Finding a crystal with a chosen electron affinity among films with (100) faces

In this exercise we search among 12 films with (100) faces for one whose electron affinity is 3.859 eV within 0.060 eV. Each candidate is calculated in turn with PBEsol in GPAW 26.7.0.

We start from what earlier calculations have already established, namely the band gap of each candidate, given in the table that follows.

```
candidate        crystal structure                    film  band gap (eV)
TlS(100)                    I4/mcm                   7.7 Å            1.3
Si2Sn(100)                    Imma         8.1 Å, H-capped            0.7
AlGa4As5(100)                 Imm2                   6.0 Å            0.2
MgGeO3(100)                   Pnma                   7.7 Å            2.0
Al4N3F3(100)                    C2                   8.1 Å            1.5
Al4GaAs5(100)                 Imm2                   4.0 Å            1.8
LiGaS2(100)                 Pna2_1                  13.1 Å            2.4
SrHBr(100)                  P4/nmm                  10.5 Å            3.5
SnPb2S3(100)                  Immm                   8.3 Å            1.0
ZrGeO4(100)                   C2/m                   5.6 Å            3.5
Mg2Zn3Te5(100)                Imm2                   4.4 Å            2.6
Hf2Ti2SeO7(100)                  –  8 Å, Se at the surface            2.6
```

For films with (100) faces, earlier results indicate that band gap and electron affinity mostly run against each other. A larger band gap tends to mean a smaller value of electron affinity, and we let this steer the search.

The first candidate is ZrGeO4(100), and its electron affinity comes out as 3.060 eV. This is too low, so we turn to a crystal with a smaller band gap: Mg2Zn3Te5(100), whose band gap is 2.6 eV. It gives 3.019 eV. With Mg2Zn3Te5(100) the value moved the wrong way, which shows that the band gap is not the only thing that matters. We carry on. We are below the target and therefore move to a smaller band gap. For Al4N3F3(100), at 1.5 eV, we find 3.297 eV. That falls short, so we pick a candidate with a smaller band gap, namely Si2Sn(100) (0.7 eV), which yields 3.829 eV. We have therefore found the crystal we were looking for, after four runs in total.